## Search for the biaxial strain in the (001) plane that sets the mean nearest-neighbour distance of CaCoNiGe2 (I-4m2)

Using PBEsol in VASP, runs at several settings of the biaxial strain in the (001) plane are made until the mean nearest-neighbour distance of CaCoNiGe2 (I-4m2) lies within 0.001 Å of 2.457 Å. Calculations are available only at -3, -2, -1 and 0 %.

The search begins at 0 %, with a result of 2.479 Å. It is known that stretching a crystal usually moves its atoms apart. With the value so far too high, the search moves to −1 %, which yields 2.471 Å. Drawing a straight line through the last two results gives about −2.8 % for the target. We use −3 %, the nearest available setting, and obtain 2.457 Å. This meets the target of 2.457 Å within the tolerance, and no further runs are needed.